Among 13 films with (110) faces, the one with an ionisation energy of 8.058 eV, within 0.200 eV, is sought. The ionisation energy is calculated for one candidate at a time with r2SCAN+D3(BJ)-ATM in the unnamed code.

The following table lists the mean nearest-neighbour distance of the candidates as determined in earlier calculations.

```
candidate      crystal structure    film  mean nearest-neighbour distance (Å)
CdGeAs2(110)               I-42d   8.4 Å                                 2.46
Cs2PtBr6(110)              Fm-3m  15.0 Å                                 2.76
Rb2Se(110)          antifluorite  17.2 Å                                 3.41
Mg3Zn2O5(110)             I4/mmm   4.2 Å                                 2.10
K2O(110)            antifluorite   4.5 Å                                 2.56
Bi2SeO6(110)                Ccce   5.3 Å                                 1.86
KF(110)                rock salt  15.0 Å                                 2.60
ZrO2(110)                 P2_1/c  10.9 Å                                 2.04
Sr2ZnAsP(110)             Cmc2_1  16.3 Å                                 2.65
MoO2(110)               fluorite   8.7 Å                                 2.06
K2NaAlF6(110)              Fm-3m   5.7 Å                                 2.00
HfSiO4(110)             I4_1/amd   4.7 Å                                 1.72
AlCuSe2(110)               I-42d   4.0 Å                                 2.34
```

Candidates were chosen with reference to earlier results for films with (110) faces, which show that a larger mean nearest-neighbour distance mostly goes with a lower ionisation energy. The first candidate is Cs2PtBr6(110), for which an ionisation energy of 6.634 eV is obtained. With the result below the target, AlCuSe2(110) is selected next for its smaller mean nearest-neighbour distance of 2.34 Å. This yields 6.034 eV. For AlCuSe2(110), the deviation from the target increased rather than decreased, indicating that the mean nearest-neighbour distance does not fully account for the result. The search proceeds nonetheless. As the value falls short of the target, a candidate with a smaller mean nearest-neighbour distance is chosen, namely HfSiO4(110) (1.72 Å), which yields 8.158 eV. As this value lies within the tolerance of the target, the search among the crystals was concluded with this candidate.